We seek, among 10 crystals that contain aluminium, a crystal whose density is 2.99 g/cm³, to within 0.30 g/cm³. Candidates are calculated one after another with PBEsol in VASP 6.6.1.

The mean atomic mass of every candidate is already known. The table lists it.

| candidate | structure | mean atomic mass (u) |
|---|---|---|
| Zr2HfTi3Al2Ni | Amm2 | 68.58 |
| La3Al2Ga2Cl | Cm | 80.70 |
| Ta2AlGa | Pmmm | 114.65 |
| Al3Ni2Pt | P4/mmm | 65.57 |
| Al2Ga4AsP5 | Cm | 46.89 |
| Al2Co3Ni3 | P-6m2 | 50.86 |
| Al2AsP | P3m1 | 39.96 |
| AlCu2Au | F-43m | 87.76 |
| Zr4Al2CN | P-3m1 | 55.61 |
| Zr3Nb2Al3 | P6_3/mcm | 67.55 |

Earlier results for crystals that contain aluminium show that those with a higher mean atomic mass mostly have a higher density. This trend guides the choice of the next candidate.

We begin with Zr3Nb2Al3, which gives 5.98 g/cm³.

The next candidate, Al2Ga4AsP5, has a lower mean atomic mass of 46.89 u, since the last result was too high. It gives 3.78 g/cm³.

Since the value is too high, the next candidate should have a lower mean atomic mass. For Al2AsP (39.96 u), the result is 3.06 g/cm³.

This meets the target of 2.99 g/cm³ within the tolerance. The crystal sought has been found after three runs.